**Searching crystals that contain magnesium for a target longitudinal speed of sound**

Calculations with UPET 0.3.1 at the PET-OMat-S+D3(BJ) level are applied to 17 crystals that contain magnesium, one at a time, to find a crystal whose longitudinal speed of sound is 4.267 km/s within 0.200 km/s.

Earlier calculations provide the volume per atom for every candidate, as summarised below.

```
candidate	structure	volume per atom (Å³)
MgCd2Te3	I-4m2	34.108
MgZn2Cd3S6	P3m1	22.713
MgZnO2	P3m1	12.009
Mg3ZnTeSe3	P1	26.633
Mg3ZnO4	Pm-3m	9.504
MgCd6Hg5Te6S6	P31m	29.833
K2MgSnF6	C2/m	15.673
Ca2Mg4Se3S3	P2/c	20.209
MgCdSn2As4	I-4	27.877
MgCd4TeS4	I-4m2	26.255
Y2MgS4	spinel	24.056
Mg3Zn3Te2Se4	Cm	26.230
MgCdSn2P4	I-4	24.884
K2MgMnF6	C2/m	14.067
MgSnN2	R-3m	11.197
MgVO3	Cmcm	14.248
Mg3P2	P-3m1	18.726
```

For crystals that contain magnesium, earlier results show that the volume per atom and the longitudinal speed of sound mostly move in opposite directions, with a larger volume per atom usually coinciding with a lower longitudinal speed of sound, and the search made use of this. The first calculation, for MgZn2Cd3S6, returns 4.633 km/s. As the result exceeds the target, the search turns to a crystal with a larger volume per atom, namely Y2MgS4 (24.056 Å³), and obtains 5.472 km/s. Contrary to the guiding rule, the result for Y2MgS4 lies further from the target, so factors other than the volume per atom also play a part. As the result exceeds the target, the search turns to a crystal with a larger volume per atom, namely MgCd6Hg5Te6S6 (29.833 Å³), and obtains 3.177 km/s. Joining the last two results by a straight line suggests a volume per atom near 27.089 Å³. The nearest remaining candidate is Mg3ZnTeSe3, with 26.633 Å³, for which the result is 4.163 km/s. The crystal thus satisfies the requirement, and the search concluded after four runs.